Using PBE in VASP, the mean nearest-neighbour distance of MgSe (rock salt) is calculated at several values of the share of Mg replaced by Zn until it comes to 2.6832 Å, within 0.0030 Å. Only the following settings can be run: 0, 25, 50, 75 and 100 %.

The first run, at 0 %, gives 2.7521 Å. First run: extreme setting, value too high. Only the settings on one side remain, so 50 % comes next. Result: 2.7199 Å. The value came closer but is still short of the target, so we continue to 75 % and get 2.7037 Å. The last step went the right way but not far enough, so the next run is at 100 %, further on. It gives 2.6851 Å. The result falls within the tolerance. No further runs are needed.